Aim: a crystal among 15 crystals that contain cadmium with an effective electron mass of 0.16 mₑ, within 0.02 mₑ. Method: PBEsol in Quantum ESPRESSO, one candidate at a time.

The table below lists the band gap of each candidate, taken from earlier calculations.

| candidate | structure | band gap (eV) |
|---|---|---|
| ZnCd3Se4 | Cm | 0.567 |
| Mg4CdSe3S2 | I-4m2 | 1.966 |
| Cd2SeSO8 | Amm2 | 2.227 |
| Cd6Te5Se | Cm | 0.498 |
| ZnCd3Se2S2 | Cmm2 | 0.794 |
| MgMnCd2S4 | Pm | 0.883 |
| Mg2CdHgTe4 | Cm | 0.933 |
| CdCO3 | R-3c | 2.752 |
| MgCd7Se8 | P3m1 | 0.640 |
| MgGa3InCdO8 | R3m | 1.908 |
| CaCdC2O6 | R-3 | 3.536 |
| Zr2CdHgS6 | R32 | 0.777 |
| ZnCdSe2 | P6_3mc | 0.604 |
| MgZn2CdS4 | Pm | 1.769 |
| Ca3CdI2N2 | Cmm2 | 0.522 |

In earlier results for crystals that contain cadmium, the ones with a larger band gap have mostly shown a larger effective electron mass. This guides which candidate I try next.

The first candidate is CdCO3, which gives 0.58 mₑ.

The value is above the target. I move to Mg2CdHgTe4, whose band gap is smaller (0.933 eV), and obtain 0.10 mₑ.

Since the result falls short of the target, I choose MgZn2CdS4, with a larger band gap of 1.769 eV. It yields 0.17 mₑ.

This is the crystal sought. The search is complete.